We look for the biaxial strain in its plane that brings the electron affinity of Sb2Te2Se (single layer) to 4.424 eV, with a tolerance of 0.010 eV. Each run uses PBEsol in GPAW 26.7.0. You can run the calculation only at -0.5, 0, +0.5 and +1 %.

At 0 %, the first calculation yields 4.343 eV. The result falls short of the target. A second run at +0.5 % shows the direction and gives 4.429 eV. The value is within the tolerance, and the search ends after two runs.